# Tuning the volume per atom of Sb4Te5Se (Cm) by pressure

This run series determines the pressure at which the volume per atom of Sb4Te5Se (Cm) reaches 28.56 Å³, within 0.20 Å³. Each run is a PBE+D3(BJ) calculation in Quantum ESPRESSO. The available settings are limited to 0, 2, 4 and 8 GPa.

The starting setting is 0 GPa. The calculated value there is 30.09 Å³.

The value so far is too high. Since pressure lowers the volume per atom, the next setting is taken from the side this points to. That setting is 2 GPa. It gives 28.54 Å³. The result matches the target of 28.56 Å³ within the tolerance. No further runs are needed.